Target for this series: a density of states near the Fermi level of 0.27 states/eV per atom for LaAs (rock salt), within 0.02 states/eV per atom, by adjusting the thickness of a film with (110) faces. Calculations are done with PBE in the unnamed plane-wave code. Only the settings 6.6, 11, 15.3 and 19.7 Å were available for the calculations.

The series began at 6.6 Å, with a result of 0.55 states/eV per atom. Because the first run was made at the extreme setting and its result was too high, the search can proceed in one direction only. The run at 15.3 Å followed and gave 0.26 states/eV per atom. This result falls within the accepted tolerance around the target of 0.27 states/eV per atom. No further setting was tested.